For Al3Ga2In3P8 (Cm), which biaxial strain in the (001) plane brings the volume per atom to 22.00 Å³? We accept a result within 0.05 Å³. Calculations are done with r2SCAN, using VASP. The setting is limited to a fixed set. It can take -1.5, -0.75, 0, +0.75 and +1.5 %, and nothing in between.

First run: 0 %. Result: 22.24 Å³. So far the value is too high. Physics helps here: stretching a crystal usually gives it more volume. The next run therefore uses -0.75 % and gives 22.00 Å³. The tolerance is met, and no further run is needed.